### Searching crystals that contain niobium for a given formation energy

The candidates are 9 crystals that contain niobium. The goal is a formation energy of −0.5785 eV/atom, within 0.0900 eV/atom. Each candidate is calculated separately with MACE-MPA-0 in MACE 0.3.16. The following table lists the mean nearest-neighbour distance of each candidate. These values come from earlier calculations.

| candidate | structure | mean nearest-neighbour distance (Å) |
|---|---|---|
| Nb2As3P | C2/m | 2.585 |
| NbAg3S4 | P-43m | 2.434 |
| TaNbVN3 | Pm | 2.150 |
| TaNb2N3 | P-3m1 | 2.196 |
| ZrNb3C2N2 | Pm | 2.231 |
| ZrTaNb2N4 | P3m1 | 2.219 |
| NbFeCo3Cu3 | P-4m2 | 2.545 |
| K3Ta2NbO9 | P4/mmm | 2.184 |
| BaCaNb2O6 | Imm2 | 2.162 |

In earlier results for crystals that contain niobium, the mean nearest-neighbour distance and the formation energy mostly rise together. Candidates with a larger mean nearest-neighbour distance are therefore expected to have a higher formation energy. This guides the choice.

Candidate one is K3Ta2NbO9. It yields −2.7414 eV/atom.

The target is higher than this result. The next choice is NbFeCo3Cu3, whose mean nearest-neighbour distance is larger, at 2.545 Å. It gives 0.0691 eV/atom.

A linear estimate from the last two results points to a mean nearest-neighbour distance of about 2.462 Å. The closest remaining candidate is NbAg3S4, with 2.434 Å. Its result is −0.4757 eV/atom.

The value is too high. ZrNb3C2N2 is calculated next, because its mean nearest-neighbour distance of 2.231 Å is smaller. The result is −0.6357 eV/atom.

Its result matches the target of −0.5785 eV/atom within the tolerance. This crystal is the one sought.